The task is to find the biaxial strain in the (10-10) plane at which ZnTe (wurtzite) has a strain normal to the plane of 1.2 %, to within 0.2 %. The calculations use PET-MAD-S 1.6 in UPET 0.3.1. For this question, results exist at -2.4, -1.2, +1.2 and +2.4 % only.

The search starts at -1.2 %, and the value there is 0.9 %. Because a crystal that is stretched in a plane usually gets thinner across it, a result that is too low tells us which side to search on. The next run uses -2.4 % and gives 1.8 %. Between -2.4 % and -1.2 %, two adjacent settings, the computed value passes 1.2 %, but neither result is within the tolerance. -1.2 % is the closer one, with 0.9 %. Interpolating linearly, the target would be reached at about -1.6 %.